The task is to find the biaxial strain in the (100) plane at which B2AsN (P-4m2) has a Young's modulus of 423 GPa, within 3 GPa, using PBEsol in Quantum ESPRESSO. Calculations are available only at the following settings: -1, 0, +1 and +2 %.

The run at 0 % comes first and gives 408 GPa.
This is too low, and one run does not show which way to go. A second run at +1 % gives 390 GPa.
A straight line through the last two runs reaches the target at about -0.8 %. The nearest available setting, -1 %, gives 423 GPa.
The value falls inside the tolerance around the target, 423 GPa, and the search ends.